We want the biaxial strain in the (001) plane at which WO3 (ReO3 type) has a maximum zone-centre phonon frequency without LO shift of 645.39 cm⁻¹, to within 5.00 cm⁻¹. The runs below use PET-OMat-S in UPET 0.3.1. Keep in mind that the calculations are available at -1, -0.5, 0, +0.5 and +1 % and at no other settings.

The first run, at 0 %, gives 620.54 cm⁻¹. This falls short of the target, but the direction of change is not yet known. A run at +1 % gives 615.38 cm⁻¹. The last change took us further from the target. Running instead at -1 %, on the opposite side, gives 713.94 cm⁻¹. The target lies between the results at -1 % and 0 %, so the next run is at -0.5 %, between the two. It gives 646.31 cm⁻¹. That meets the target within the tolerance, which ends the search after four runs.